Calculations with PBEsol, performed in the unnamed plane-wave code, were used to establish at which biaxial strain in the (010) plane the density of TiWO4 (Cmmm) came to 7.398 g/cm³ within a tolerance of 0.020 g/cm³. No settings other than 0, +1, +2 and +3 % could be used for the runs.

Starting at +3 %, the calculation gave a value of 7.294 g/cm³.

The current value was too low, and because stretching a crystal usually lowers its density, the search turned to the side this implied. At +2 % the result was 7.404 g/cm³.

As this was within the tolerance, the search stopped at that point.